## Search over strain along [001] under uniaxial stress for a target uniaxial stress of PdSe2 (Pa-3)

For PdSe2 (Pa-3), the strain along [001] under uniaxial stress is sought at which the uniaxial stress equals 0.586 GPa to within 0.080 GPa. The runs were made in VASP with rev-vdW-DF2. The choice of setting is confined to -2.4, -1.2, +1.2 and +2.4 %, as runs cannot be performed anywhere else.

A first run was made at +1.2 %, giving 0.426 GPa. The value obtained so far is too low. Since more stretching needs more tensile stress, the next run is made with +2.4 %, which gives 0.615 GPa. The tolerance is met, so the search is ended here. From interpolation between the runs, exactly 0.586 GPa is estimated to occur at about +2.22 %.